At which thickness of a film with (010) faces does the net spin moment per atom of FeNiPd (Imm2) reach 1.421 μB, within 0.005 μB? Calculations with PBEsol in VASP are used to find it. Only the settings 3.5, 5.3, 7 and 8.8 Å are available for runs.

Run 1, at 7 Å: 1.342 μB. Since one run cannot show the direction, and the value is below the target, the next run is at 5.3 Å. It yields 1.379 μB. Moving further the same way, to 3.5 Å, gives 1.419 μB. That meets the target of 1.421 μB. Search complete.